Formation energy as a selection criterion within crystals of space group C2/m that contain sulfur

The aim is to find, among 12 crystals of space group C2/m that contain sulfur, a crystal whose formation energy is -0.375 eV/atom to within 0.020 eV/atom. The formation energy was computed with PBEsol in the unnamed code, one candidate at a time. The following table gives the known mean atomic mass of each candidate.

```
candidate   mean atomic mass (u)
TiW2SnS8                   65.89
Cd4PbS5                    81.71
CsNa3S2                    44.33
Zn6SeS5                    52.63
FeRh2S4                    55.70
PbSbS2Br                   94.60
Zn6Se5S                    68.27
Na2In3AgS6                 57.56
Sn8Te4Se3S                108.07
Cd8Te4Se3S                104.92
Cr2NiS4                    41.56
Nb2S5                      49.44
```

For crystals of space group C2/m that contain sulfur, earlier results indicate that the formation energy is mostly higher where the mean atomic mass is higher. The choice of candidates follows this trend.

Starting with Nb2S5, we obtain a formation energy of -0.630 eV/atom. Too low a value calls for a higher mean atomic mass. The next candidate is Cd4PbS5, at 81.71 u, and it gives -0.564 eV/atom. The value lies below the target. A crystal with a higher mean atomic mass is therefore next: Cd8Te4Se3S, whose mean atomic mass is 104.92 u. It gives -0.356 eV/atom. This crystal therefore meets the requirement, and no further candidates need to be calculated.